### Finding a crystal with a given shear modulus among crystals that contain silicon

Among 9 crystals that contain silicon, which one has a shear modulus of 100.0 GPa, within 3.0 GPa? Calculations with rigid-ion Morse in LAMMPS check one candidate at a time. The mean nearest-neighbour distance of every candidate is known from earlier calculations. Here they are.

| candidate | structure | mean nearest-neighbour distance (Å) |
|---|---|---|
| Zr2SiSnO8 | Cmm2 | 1.9476 |
| SiSn3O8 | P2 | 1.9090 |
| MgZnSi2GeO8 | Cm | 1.7074 |
| Mg3NiSi2O8 | Pmc2_1 | 1.7351 |
| Mg2SiO4 | spinel | 1.7692 |
| SiO2 | P6_222 | 1.6012 |
| SiGe3O8 | C2/m | 1.8559 |
| SiGeSn2O8 | I-4m2 | 1.7212 |
| SiGe2SnO8 | C2/c | 1.8557 |

Earlier results for crystals that contain silicon show that a larger mean nearest-neighbour distance mostly goes with a higher shear modulus. We use this to choose.

SiGeSn2O8 is calculated first. Its shear modulus is 74.4 GPa. The result is below the target. We pick a crystal with a larger mean nearest-neighbour distance. This is Mg2SiO4, at 1.7692 Å. It gives 98.8 GPa. This crystal fits. The search stops here.